The task is to find the biaxial strain in the (010) plane at which W5Mo2 (C2/m) has a mean nearest-neighbour distance of 2.67 Å, to within 0.01 Å. Each run uses EAM in LAMMPS. Runs can only be done at -2.4, -1.6, -0.8 and 0 %. Nothing in between is available.

A first run at 0 % gives a value of 2.73 Å.

The value so far is too high. Since stretching a crystal usually moves its atoms apart, the next run moves to -1.6 %, which gives 2.69 Å.

A straight line through the last two runs reaches the target at about -2.40 %. The nearest available setting is -2.4 %, which gives 2.67 Å.

This lies within the tolerance, and the search ends.